The aim is to find the biaxial strain in the (001) plane at which RbI (CsCl type) has a minimum direct gap of 3.63 eV, to within 0.02 eV. Calculations were carried out with PBEsol in GPAW. The available settings are limited to -2, -1, 0, +1 and +2 %.

At 0 %, the initial calculation yields 3.69 eV. The result lies too high, and one run alone does not indicate the direction of change. A second calculation at -2 % yields 3.71 eV. The previous step increased the distance from the target. A run on the other side, at +1 %, gives 3.58 eV. The search ends without a setting that satisfies the tolerance. The target, 3.63 eV, falls between the results for the adjacent settings 0 % and +1 %. Of these, +1 % comes closest, giving 3.58 eV. Interpolating linearly, the target would be reached at approximately +0.5 %.